### Selecting from crystals of two elements by longitudinal speed of sound

Using the unnamed code with r2SCAN+D3(BJ), the workflow calculates the longitudinal speed of sound of 10 crystals of two elements one by one until it finds a value of 6.887 km/s, within 0.100 km/s.

As a starting point, the workflow draws on earlier calculations of the mean nearest-neighbour distance, listed here for every candidate.

| candidate | mean nearest-neighbour distance (Å) |
|---|---|
| CdSe (wurtzite) | 2.64 |
| InSb (zinc blende) | 2.82 |
| GaN (wurtzite) | 1.94 |
| Y2O3 (Ia-3) | 2.25 |
| Cu3Sn (P6_3/mmc) | 2.60 |
| ZrSe2 (P2_1/c) | 2.67 |
| PdTe2 (CdI2 type) | 2.71 |
| ZrSe2 (Pca2_1) | 2.65 |
| TeSe (C2) | 2.61 |
| InP (zinc blende) | 2.55 |

In earlier results for crystals of two elements, crystals whose mean nearest-neighbour distance is larger mostly have a longitudinal speed of sound that is lower, which serves as a guide for the selection.

1. Starting the search, GaN is calculated first and gives 7.576 km/s.
2. Since the result lies above the target, a crystal with a larger mean nearest-neighbour distance is taken next: Y2O3, at 2.25 Å, which gives 6.888 km/s.

Since the result lies within the tolerance around the target of 6.887 km/s, this crystal is the one sought, and the search is complete.